Maximum zone-centre phonon frequency without LO shift as a selection criterion for crystals of three elements

Problem: from 11 crystals of three elements, find a crystal with a maximum zone-centre phonon frequency without LO shift of 737.33 cm⁻¹ (tolerance 20.00 cm⁻¹). The maximum zone-centre phonon frequency without LO shift is computed with SevenNet-l3i5 in SevenNet 0.13.0 for one candidate at a time.

For each candidate, the table lists the mean nearest-neighbour distance obtained in earlier calculations.

| candidate | structure | mean nearest-neighbour distance (Å) |
|---|---|---|
| Si3CO8 | P3m1 | 1.505 |
| CaPbF4 | R-3m | 2.423 |
| ZnNiCu2 | P4/mmm | 2.535 |
| Mg6TeS5 | P3m1 | 2.490 |
| Cs2Pb3Bi | R-3m | 3.649 |
| W2Si3Ge | Amm2 | 2.639 |
| ScAl3O6 | Cm | 1.823 |
| BaTiO3 | cubic perovskite | 2.184 |
| ZrGeO4 | Cmmm | 1.962 |
| NbRuO4 | Cmmm | 2.026 |
| B5As4P | R3m | 2.050 |

For crystals of three elements, earlier results suggest that a larger mean nearest-neighbour distance usually comes with a lower maximum zone-centre phonon frequency without LO shift, so the choice follows that trend.

For BaTiO3, chosen first, the result is 454.91 cm⁻¹. This is too low, so a crystal with a smaller mean nearest-neighbour distance is taken next: ScAl3O6, with 1.823 Å. It gives 778.47 cm⁻¹. The last two points, taken on a straight line, give about 1.869 Å as the mean nearest-neighbour distance for the target. The nearest remaining crystal is ZrGeO4, at 1.962 Å, and it yields 739.84 cm⁻¹. Its result lies within the tolerance, so this is the crystal that was looked for.